Screening sheets that contain hafnium for a target ionisation energy

Sought is the one among 12 sheets that contain hafnium whose ionisation energy equals 5.93 eV within 0.04 eV. Each candidate is calculated in turn with rev-vdW-DF2 using VASP.

Earlier calculations give the following values of mean nearest-neighbour distance for the candidates.

<table>
<tr><th>candidate</th><th>form</th><th>mean nearest-neighbour distance (Å)</th></tr>
<tr><td>HfSnS4</td><td>2 layers</td><td>2.5553</td></tr>
<tr><td>Zr2HfTiSe8</td><td>single layer</td><td>2.6326</td></tr>
<tr><td>ZrHf2Se6</td><td>2 layers</td><td>2.6752</td></tr>
<tr><td>Hf2Se3S</td><td>2 layers</td><td>2.6057</td></tr>
<tr><td>ZrHfSe4</td><td>single layer</td><td>2.6765</td></tr>
<tr><td>HfSeS</td><td>2 layers</td><td>2.5855</td></tr>
<tr><td>HfS2</td><td>4 layers</td><td>2.5625</td></tr>
<tr><td>Hf4TiSnS12</td><td>single layer</td><td>2.5089</td></tr>
<tr><td>ZrHf4S10</td><td>2 layers</td><td>2.5424</td></tr>
<tr><td>HfSn2S6</td><td>2 layers</td><td>2.5682</td></tr>
<tr><td>Hf2TiS6</td><td>2 layers</td><td>2.4784</td></tr>
<tr><td>HfS3</td><td>single layer</td><td>2.3410</td></tr>
</table>

Guiding the choice is a trend seen in earlier results for sheets that contain hafnium: a larger mean nearest-neighbour distance mostly goes with a lower ionisation energy. The search begins with HfSn2S6, which gives 6.74 eV. The next candidate, ZrHfSe4, has a larger mean nearest-neighbour distance (2.6765 Å), as the last result was too high. It gives 5.71 eV. The last two results, joined by a straight line, point to a mean nearest-neighbour distance of about 2.6534 Å. Taking Zr2HfTiSe8 (2.6326 Å), the closest remaining, gives 5.55 eV. For Zr2HfTiSe8, the value moved the wrong way despite the mean nearest-neighbour distance, which shows that the mean nearest-neighbour distance does not decide everything. The search continues from here. The next candidate, HfSeS, has a smaller mean nearest-neighbour distance (2.5855 Å), as the last result was too low. It gives 5.91 eV. The target of 5.93 eV is met within the tolerance by this crystal, and no further candidates are needed.